For CdF2 (fluorite), the aim was to find the isotropic strain at which the minimum direct gap came to 3.68 eV, to within 0.02 eV. This was done by calculations with PBE, using the unnamed plane-wave code. No settings other than -3, -2, -1.5, -1, -0.5, 0, +0.5, +1, +1.5, +2.5 and +3 % could be used for the runs.

Starting at -1.5 %, the calculation gave 3.58 eV. As the result lay below the target and the direction was not yet known, a second run was made at +0.5 %. This gave 3.44 eV.

A straight line through the two most recent runs met the target at roughly -2.93 %. Since -3 % was the nearest available setting, it was taken next. It gave 3.69 eV. This result met the target of 3.68 eV within the tolerance, which ended the search after three runs.